Worked exercise: from a list of 12 point defects in crystals that contain sulfur, identify one with a change in volume per atom of 0.85 %, give or take 0.20 %. The calculations use PBE+D3(BJ) in GPAW and are done one by one.

For each candidate the distance to the site's neighbours has been calculated before, and the values are listed in the table.

```
candidate  crystal structure                                                               defect  mean distance to neighbours (Å)
ZrHf2S6                P-3m1                                            I-doped, cell of 36 atoms                            2.929
Pt2TeSe2S                 Pm                                                               25% Bi                            2.745
NbS2                     R3m                                                             12.5% Cl                            2.554
TaFeS4                 P-6m2                                                             6.25% Br                            2.658
PtSnS4                  P2/m                                           Te-doped, cell of 24 atoms                            2.796
Sn3Se4S2                P3m1                                                               25% Bi                            3.034
WMoTe2S2                P3m1                                                              12.5% P                            2.417
Ga8Se5S3                  Cm                                           Cl-doped, cell of 32 atoms                            2.596
Zr2HfSeS5               P3m1                                           As-doped, cell of 36 atoms                            2.729
NbTeS                  P-6m2                                           Bi-doped, cell of 24 atoms                            2.917
Al4TeSeS2               P3m1  P-doped, +1.5% biaxial strain in the (0001) plane, cell of 32 atoms                            2.348
PtSeS                  P-3m1                                           Br-doped, cell of 24 atoms                            2.633
```

Among point defects in crystals that contain sulfur, a larger distance to the site's neighbours has mostly gone with a larger change in volume per atom in earlier results, and this guides which candidate to try.

Take Br-doped PtSeS first. Its calculated change in volume per atom is 2.76 %. To bring the value down, we move to WMoTe2S2 with 12.5% P, whose distance to the site's neighbours of 2.417 Å is smaller. Its result is -0.65 %. A linear estimate from the last two results points to a distance to the site's neighbours of roughly 2.512 Å. Among those not yet tried, NbS2 with 12.5% Cl lies nearest with 2.554 Å, and we obtain 0.79 %. This is the crystal we were looking for, so the search ends here.